It is to be determined at which biaxial strain in the (001) plane the maximum zone-centre phonon frequency without LO shift of MgTiO3 (C2/m) is 782.78 cm⁻¹, with a tolerance of 3.00 cm⁻¹. PBEsol calculations in the unnamed code are used for this. Only the settings 0, +1.5, +3 and +4.5 % are available for the runs.

A first run was made at 0 %, giving 836.35 cm⁻¹. The first run was made at an end of the available range, and the value obtained was too high. Only settings on one side therefore remain, and +3 % is used next. A value of 798.93 cm⁻¹ is obtained. The linear estimate based on the last two runs is about +4.3 %. Since +4.5 % is the nearest available setting, it was chosen, giving 783.19 cm⁻¹. As the target is reached within the tolerance, the search is stopped. Three runs were made in all.